Question: which of 9 crystals of space group Cm that contain chlorine has a formation energy of −1.2634 eV/atom, within 0.0400 eV/atom? The formation energy is calculated with PBE+D3(BJ) in VASP 6.6.1, one candidate at a time.

Known mean nearest-neighbour distance, taken from earlier calculations, per candidate:

| candidate | mean nearest-neighbour distance (Å) |
|---|---|
| AsPN2Cl4 | 1.86 |
| MgHgBr2Cl2 | 2.61 |
| SbPN2Cl4 | 1.93 |
| Be2BrCl3 | 2.05 |
| BiPN2Cl4 | 1.98 |
| NbBr2Cl2 | 2.44 |
| Cd3HgBr3Cl5 | 2.70 |
| VInN2Cl2 | 2.07 |
| CdBrCl | 2.70 |

For crystals of space group Cm that contain chlorine, earlier results indicate that the formation energy is mostly lower where the mean nearest-neighbour distance is larger. The search uses this to decide which candidate to try.

The search starts with AsPN2Cl4. The result is −0.3760 eV/atom.

Above the target. A larger mean nearest-neighbour distance is needed, so NbBr2Cl2 comes next, with 2.44 Å. Its result is −1.2550 eV/atom.

This is the one that was looked for, with the target of −1.2634 eV/atom met.